We searched among 12 crystals with the Heusler structure for one with a mean nearest-neighbour distance of 2.6461 Å, within 0.0200 Å, calculating the mean nearest-neighbour distance of one candidate at a time with AM05 in Quantum ESPRESSO. We already had the mean atomic mass for all candidates, as shown in the table.

| candidate | mean atomic mass (u) |
|---|---|
| CaCdPd2 | 91.3 |
| CuRh2Sn | 97.0 |
| CaCdAu2 | 136.6 |
| Li2InSn | 61.9 |
| Li2InPb | 84.0 |
| NbMn2Al | 57.4 |
| CdRh2Sn | 109.2 |
| YInAu2 | 149.4 |
| NbAlW2 | 121.9 |
| CaCdPt2 | 135.7 |
| Al2CoAg | 55.2 |
| NbAlRu2 | 80.5 |

Earlier data on crystals with the Heusler structure showed a higher mean atomic mass mostly paired with a larger mean nearest-neighbour distance. The next candidate was chosen with this in mind. We began with YInAu2 and obtained 2.9834 Å. Being too high, the result led to the choice of NbAlRu2, a crystal with a lower mean atomic mass of 80.5 u, which yielded 2.6488 Å. The result was within the tolerance of the target, which identified this crystal as the one sought.